For MnS (rock salt), the mean nearest-neighbour distance should come to 2.572 Å, within 0.002 Å. Calculations with SevenNet-l3i5 in SevenNet determine the thickness of a film with (001) faces needed. Calculations are available only at the following settings: 5.1, 10.2, 15.3 and 20.4 Å.

At 20.4 Å, the result is 2.539 Å.

The opening run took the outermost setting and fell short of the target. This leaves a single direction open. Moving to 10.2 Å gives 2.546 Å.

The last step went the right way but not far enough, so 5.1 Å comes next. It gives 2.573 Å.

The search is complete, since the result now meets the target of 2.572 Å within the tolerance. It used three runs.